Tuning the density of Cu2Au (I4/mmm) by strain along [110] under uniaxial stress

Target: density of Cu2Au (I4/mmm) equal to 13.258 g/cm³, tolerance 0.005 g/cm³. Variable: strain along [110] under uniaxial stress. Method: PET-MAD-S 1.6. Program: UPET. Runs are available only at the following settings: -1, -0.5, 0, +0.5 and +1 %.

Run 1, at -1 %: 13.332 g/cm³.

As stretching a crystal usually lowers its density, a value that is too high indicates on which side to continue. The next run uses 0 % and yields 13.284 g/cm³.

Assuming a linear dependence between the last two runs gives +0.54 %. The closest setting available, +0.5 %, yields 13.255 g/cm³.

The search is terminated: the tolerance is satisfied after three runs.

Summary of all runs, in the order carried out:

| strain (%) | density (g/cm³) |
|---|---|
| -1 | 13.332 |
| 0 | 13.284 |
| 0.5 | 13.255 |